Calculations with PBEsol in VASP are used to find, among 12 crystals of space group P3m1, one with a mean nearest-neighbour distance of 2.667 Å within 0.020 Å. Each calculation treats a single candidate. Known values of the mean atomic mass for the candidates are as follows.

```
candidate     mean atomic mass (u)
LuCuSbI                      121.8
YAuO2                         79.5
In3NiAu2                     132.8
Al2CuIr                       77.4
LaYGa2O6                      46.3
CoNiPdSi6                     43.6
Si5Ge6C                       49.0
Cd3HgTe2Se2                  118.9
Ga3SbN4                       48.4
Co3Ni5Si2Ge2                  56.0
HfTeO                        107.4
Zn2CdS3                       56.6
```

For crystals of space group P3m1, previous calculations indicate that the mean nearest-neighbour distance is mostly larger where the mean atomic mass is higher. The candidates are selected on this basis.

1. For LuCuSbI, the first candidate, the calculation gives 2.625 Å.
2. Being below the target, the result points to a crystal with a higher mean atomic mass. For In3NiAu2, with 132.8 u, the calculation gives 2.677 Å.

This is the crystal that was looked for, and the search stops here.